The aim is to find the biaxial strain in the (001) plane that brings the strain normal to the plane of La3Ni2B2N3 (I4/mmm) to 1.0 %, within 0.2 %. Each run is a MACE-MPA-0 calculation in MACE. For reference, the available settings are -2.4, -1.2, +1.2 and +2.4 %, and no others.

The search starts at +1.2 %, with a result of -1.0 %. A value that is too low calls for a change of setting, and a crystal that is stretched in a plane usually gets thinner across it. The next choice is -1.2 %, with a result of 1.1 %. With this, the target of 1.0 % is reached within the tolerance, and no further runs are needed.